To identify which of 11 crystals of space group P6/mmm reaches a density of 8.58 g/cm³ within 0.40 g/cm³, the density is calculated candidate by candidate with PBEsol as implemented in VASP. The table below lists the known mean atomic mass of each candidate.

\begin{tabular}{lr}
\hline
candidate & mean atomic mass (u) \\
\hline
EuYAl6Ru4 & 67.3 \\
TaC2 & 68.3 \\
KAs4ClO6 & 39.2 \\
HfAl2 & 77.5 \\
BaSi2 & 64.5 \\
SiSb & 74.9 \\
NiSn & 88.7 \\
LaPt3B & 147.0 \\
AgC6 & 25.7 \\
HfP2 & 80.1 \\
CaGa2 & 59.8 \\
\hline
\end{tabular}

Among crystals of space group P6/mmm, a higher mean atomic mass has been found in earlier results to go mostly with a higher density, and the selection was guided accordingly.

1. A value of 4.40 g/cm³ is found for the first candidate, BaSi2.
2. The result lies below the target. Accordingly, HfP2, whose mean atomic mass of 80.1 u is higher, is calculated next and gives 8.53 g/cm³.

This crystal is therefore the one that was sought, and the search was concluded after two runs.